### A wanted surface energy among films that contain cadmium

The search covers 14 films that contain cadmium and looks for a surface energy of 1.1 J/m² ± 0.1 J/m². Each candidate gets its own SevenNet-0 calculation in SevenNet 0.13.0.

From earlier calculations, the candidates have the following mean nearest-neighbour distances:

| candidate | crystal structure | film | mean nearest-neighbour distance (Å) |
|---|---|---|---|
| Mg2ZnCdO4(11-20) | R-3m | 6.1 Å | 2.045 |
| MgCdTeS(11-20) | P3m1 | 8.6 Å | 2.524 |
| Mg3Zn2CdO6(10-10) | P31m | 14.9 Å | 1.985 |
| HgCdTe2(110) | Pmc2_1 | 4.0 Å | 2.790 |
| Cd2SnO4(010) | Pbam | 5.0 Å | 2.110 |
| Al4Cd(10-11) | R-3m | 7.5 Å | 2.781 |
| CdHg(11-20) | R-3m | 3.5 Å | 3.065 |
| Zn2CdSeS2(100) | Imm2 | 4.0 Å | 2.329 |
| CdTe(10-10) | wurtzite | 4.0 Å | 2.796 |
| Na2CdFeAs2(001) | P-4m2 | 21.6 Å | 2.811 |
| Cd5Te4Se(010) | R3m | 9.3 Å | 2.760 |
| Zn2CdS3(110) | Cmc2_1 | 11.7 Å | 2.361 |
| CdSnO3(001) | Pnma | 8.3 Å | 2.117 |
| MgCdSeS(11-20) | P3m1 | 8.4 Å | 2.494 |

Earlier results for films that contain cadmium show a trend: as the mean nearest-neighbour distance grows, the surface energy mostly falls. This trend steers the choice of the next candidate. The candidate Al4Cd(10-11) goes first and gives 0.5 J/m². That is too low, so the next candidate has a smaller mean nearest-neighbour distance: Zn2CdSeS2(100), at 2.329 Å. It gives 0.3 J/m². The result for Zn2CdSeS2(100) breaks the expected trend and moves away from the target, so more than the mean nearest-neighbour distance counts. Since the value is too low, we choose Mg3Zn2CdO6(10-10), whose mean nearest-neighbour distance is smaller at 1.985 Å. Its result is 1.1 J/m². This crystal meets the target of 1.1 J/m². The search ends after three runs.